For Zr2SN2 (P-3m1), I searched for the biaxial strain in the (0001) plane that gives a minimum direct gap of 2.313 eV within 0.008 eV, using calculations with mBJ in VASP. All structures were taken from an earlier relaxation with PBEsol. The settings available to me were -1, 0, +1 and +2 %, and no others.

At 0 %, where I began, the value came out as 2.260 eV. The value was below the target, but with only one run I did not know in which direction to change the setting. I therefore tried +2 % next and got 2.156 eV. Using the last two runs for a linear estimate, I expected the target at roughly -1.0 %. At -1 %, the closest setting I had, the result was 2.308 eV. Because this result is within the tolerance of the target, I did not need any further runs.